**Tuning the minimum direct gap of YScIn2N4 (R-3m) by strain along [11-20] under uniaxial stress**

This search concerned the strain along [11-20] under uniaxial stress needed for YScIn2N4 (R-3m) to reach a minimum direct gap of 1.837 eV, within 0.010 eV. The minimum direct gap was calculated with LDA, using SIESTA 5.4.2. The structures used here had previously been relaxed with r2SCAN. Only the settings -4.5, -3, -1.5 and 0 % were available for the runs.

A first run was made at 0 % and gave 1.860 eV. Since the first run was at the limit of the range and gave too high a value, every remaining candidate lay on one side of it. The following run used -1.5 % and returned 1.831 eV. This was within the tolerance, and the search ended there.